Which of the silicon-doped crystals has the wanted substitution energy

Question: which of 16 silicon-doped crystals has a substitution energy of 1.63 eV, within 0.20 eV? Method: PBEsol in VASP, one candidate per run.

The table lists the change in volume per atom of each candidate, taken from earlier calculations.

```json
[
  {"candidate": "SrHfSb2", "crystal structure": "R-3m", "defect": "Si-doped, cell of 28 atoms", "change in volume (%)": -1.157},
  {"candidate": "HfWO4", "crystal structure": "Cmmm", "defect": "Si-doped, cell of 24 atoms", "change in volume (%)": -4.617},
  {"candidate": "Al3Ga2P5", "crystal structure": "Imm2", "defect": "Si-doped, cell of 30 atoms", "change in volume (%)": -1.055},
  {"candidate": "AlN", "crystal structure": "rock salt", "defect": "Si-doped, cell of 54 atoms", "change in volume (%)": 0.638},
  {"candidate": "Ga2AsP", "crystal structure": "R3m", "defect": "Si-doped, cell of 32 atoms", "change in volume (%)": -0.261},
  {"candidate": "BaCu2AsP", "crystal structure": "I4mm", "defect": "Si-doped, cell of 25 atoms", "change in volume (%)": -1.826},
  {"candidate": "Al3CoCuIr", "crystal structure": "P4mm", "defect": "Si-doped, cell of 24 atoms", "change in volume (%)": -0.601},
  {"candidate": "Al2NiCu", "crystal structure": "P2/m", "defect": "Si-doped, cell of 32 atoms", "change in volume (%)": -0.694},
  {"candidate": "Y2ScInN4", "crystal structure": "I-4m2", "defect": "Si-doped, cell of 32 atoms", "change in volume (%)": -0.881},
  {"candidate": "MgAl2O4", "crystal structure": "R3m", "defect": "Si-doped, cell of 28 atoms", "change in volume (%)": 2.290},
  {"candidate": "AlGa3P4", "crystal structure": "P-4m2", "defect": "Si-doped, cell of 32 atoms", "change in volume (%)": 0.511},
  {"candidate": "Al3Cu2", "crystal structure": "I4/mmm", "defect": "Si-doped, cell of 25 atoms", "change in volume (%)": -0.475},
  {"candidate": "Al2Ga3As2P3", "crystal structure": "R3m", "defect": "Si-doped, cell of 30 atoms", "change in volume (%)": -0.256},
  {"candidate": "TiAl6Mo", "crystal structure": "P4/mmm", "defect": "Si-doped, cell of 32 atoms", "change in volume (%)": -0.642},
  {"candidate": "AlGaIn2N4", "crystal structure": "P3m1", "defect": "Si-doped, cell of 32 atoms", "change in volume (%)": 0.054},
  {"candidate": "BPO4", "crystal structure": "I-4", "defect": "Si-doped, cell of 30 atoms", "change in volume (%)": 2.854}
]
```

For silicon-doped crystals, the change in volume per atom and the substitution energy mostly rise together. Earlier results show this. The choice of the next candidate follows it. The first run is for Si-doped Al3CoCuIr. Its substitution energy is 0.77 eV. Too low. Si-doped AlGa3P4 is chosen next for its larger change in volume per atom of 0.511 %. The result is 1.74 eV. That is close enough to 1.63 eV. This crystal is the one looked for.